Which of the crystals of space group I-4 has the wanted basal-plane lattice thermal conductivity at 300 K?

Which of 10 crystals of space group I-4 has a basal-plane lattice thermal conductivity at 300 K of 58.93 W/(m K), within 2.00 W/(m K)? We calculate the basal-plane lattice thermal conductivity at 300 K with PET-OMat-S in UPET 0.3.1, one candidate at a time.

The transverse speed of sound of each candidate is known from earlier calculations and is listed below.

<table>
<tr><th>candidate</th><th>transverse speed of sound (km/s)</th></tr>
<tr><td>Sc2AlGaN4</td><td>4.0</td></tr>
<tr><td>Al2GaBN4</td><td>5.9</td></tr>
<tr><td>ScAl2GaN4</td><td>4.5</td></tr>
<tr><td>GaCuHg2Se4</td><td>1.7</td></tr>
<tr><td>ZnCu2GeSe4</td><td>2.3</td></tr>
<tr><td>GaCuHg2Te4</td><td>1.6</td></tr>
<tr><td>Zn2GeSnAs4</td><td>2.5</td></tr>
<tr><td>BPO4</td><td>5.1</td></tr>
<tr><td>LiBePS4</td><td>3.1</td></tr>
<tr><td>LiSnBO4</td><td>3.2</td></tr>
</table>

In earlier results for crystals of space group I-4, the transverse speed of sound and the basal-plane lattice thermal conductivity at 300 K mostly rise together, so a higher transverse speed of sound points to a higher basal-plane lattice thermal conductivity at 300 K. This guides the choice. The first candidate is LiBePS4, with a basal-plane lattice thermal conductivity at 300 K of 7.04 W/(m K). Too low. The next choice is Al2GaBN4, with a higher transverse speed of sound of 5.9 km/s, and it yields 59.81 W/(m K). This crystal is the one we were looking for, so the search ends after two runs.